This search varies the pressure for Ge (P6_3/mmc) until its lattice parameter a comes within 0.01 Å of 4.00 Å. Each run uses PET-MAD-S 1.6 in UPET 0.3.1. Runs are possible only at 0, 1.5, 3 and 4.5 GPa.

We start at 4.5 GPa and get 3.92 Å. The current result is too low. It is known that pressure usually shortens the lattice parameters. This points to 3 GPa, which gives 3.94 Å. The step moves toward the target but stops short, so we go further, to 1.5 GPa, and obtain 3.97 Å. The last two runs, joined by a straight line, point to about 0.0 GPa. The next run, at 0 GPa, the nearest available setting, gives 4.00 Å. With this result inside the tolerance, the search ends. It takes four runs in all.